Looking among crystals that contain platinum for one with a given effective electron mass

The question is which of 8 crystals that contain platinum has an effective electron mass of 0.340 mₑ, within 0.010 mₑ. The effective electron mass is calculated for one candidate at a time with TPSS in VASP.

From earlier calculations, the band gap of each candidate is already known:

\begin{tabular}{lr}
\hline
candidate & band gap (eV) \\
\hline
K2PtBr6 (Fm-3m) & 1.4 \\
K2PtH6 (Fm-3m) & 4.4 \\
K2PtCl6 (Fm-3m) & 2.1 \\
K2PtC2 (P-3m1) & 1.0 \\
Rb2PtC2 (P-3m1) & 1.2 \\
Na2PtC2 (P-3m1) & 0.3 \\
Cs2PtC2 (P-3m1) & 1.3 \\
K2PtI6 (Fm-3m) & 0.6 \\
\hline
\end{tabular}

In earlier results for crystals that contain platinum, those with a larger band gap have mostly had a larger effective electron mass as well, and this guides the choice here.

First up is K2PtBr6, with a result of 0.563 mₑ.

As the result lies above the target, the search continues with Na2PtC2, where the band gap is smaller at 0.3 eV, and obtains 0.142 mₑ.

Drawing a straight line through the two most recent results suggests a band gap near 0.8 eV, so the next candidate is K2PtC2, with 1.0 eV, which yields 0.265 mₑ.

Following a linear estimate based on the last two results, a band gap near 1.4 eV should hit the target. Among the candidates left, Cs2PtC2 (1.3 eV) is nearest and gives 0.343 mₑ.

This crystal fits the requirement, so no further candidates need to be checked.